The question addressed was which of 10 crystals that contain molybdenum attains a density of 7.535 g/cm³, within 0.200 g/cm³. The density was calculated successively for single candidates, using MACE-MPA-0 with MACE 0.3.16.

Known values of the mean atomic mass for the candidates are listed as follows.

| candidate | structure | mean atomic mass (u) |
|---|---|---|
| ZrTa2Mo3C6 | P2/m | 68 |
| W2MoSi5Ge | Cm | 75 |
| WMo4C5 | Amm2 | 63 |
| Au3Pt3WMo | I4mm | 182 |
| WMo4 | C2/m | 114 |
| Ta3Mo5 | Im-3m | 128 |
| W3Mo2Si10 | Fmmm | 68 |
| Sr2TiMoS6 | I4/m | 51 |
| RuMoN2 | R-3m | 56 |
| TiVMo2N4 | P3m1 | 43 |

Since, for crystals that contain molybdenum, a higher mean atomic mass has mostly been accompanied by a higher density in earlier results, candidates are chosen with this in view. A first calculation for WMo4 gave 11.975 g/cm³. Since the last result was too high, a candidate with a lower mean atomic mass was taken. For RuMoN2 (56 u), 9.278 g/cm³ was obtained. The value exceeds the target. Accordingly, TiVMo2N4, whose mean atomic mass is lower at 43 u, was calculated next and yielded 7.429 g/cm³. The target of 7.535 g/cm³ is thus met within the tolerance, and the search is concluded after three runs.